## Search among crystals of space group I-4m2 that contain arsenic for a specified bulk modulus

The aim is to find which of 13 crystals of space group I-4m2 that contain arsenic has a bulk modulus of 60.38 GPa, to within 1.00 GPa. The bulk modulus is calculated for one candidate at a time with PET-OMat-S+D3(BJ) in UPET 0.3.1.

The mean nearest-neighbour distance of each candidate is known from earlier calculations and is listed below.

| candidate | mean nearest-neighbour distance (Å) |
|---|---|
| Al2InSbAs2 | 2.5413 |
| AlGa2SbAs2 | 2.5028 |
| GaIn2As2P | 2.5210 |
| In2BAs2P | 2.3617 |
| Al6GaAs7 | 2.4546 |
| Al2InAs2N | 2.2518 |
| AlIn4As5 | 2.5929 |
| Al2GaAsP2 | 2.3794 |
| Al2InAs2P | 2.4519 |
| Al2BAsP2 | 2.2221 |
| In2CuAsTe2 | 2.6071 |
| Al2InAsP2 | 2.4167 |
| Al5As2P3 | 2.3917 |

In earlier work on crystals of space group I-4m2 that contain arsenic, those with a larger mean nearest-neighbour distance were mostly found to have a lower bulk modulus. Candidates are picked with this in mind.

The first candidate is AlIn4As5, whose bulk modulus comes out at 56.74 GPa.

This is too low, so a crystal with a smaller mean nearest-neighbour distance comes next: Al2InSbAs2, whose mean nearest-neighbour distance is 2.5413 Å. It gives 60.02 GPa.

The result is within tolerance of the target, which identifies this as the crystal sought.